## Tuning the mean nearest-neighbour distance of NbSi4Ge2C3 (P3m1) by pressure

At which pressure does the mean nearest-neighbour distance of NbSi4Ge2C3 (P3m1) come to 2.0466 Å, to within 0.0030 Å? This question is addressed through PBEsol calculations carried out in VASP. It should be noted that results can be obtained only at 0, 3, 6, 9 and 12 GPa.

The initial run was made at 0 GPa and produced 2.0813 Å. Because pressure usually brings the atoms closer together, a value that is too high indicates which side of the range to pursue. The run at 3 GPa was chosen on that basis and yields 2.0637 Å.

On a straight-line estimate through the last two results, the target lies at about 5.9 GPa. The next run was therefore made at 6 GPa, the nearest possible setting, and gave 2.0483 Å. The search is therefore complete, having required three runs in total.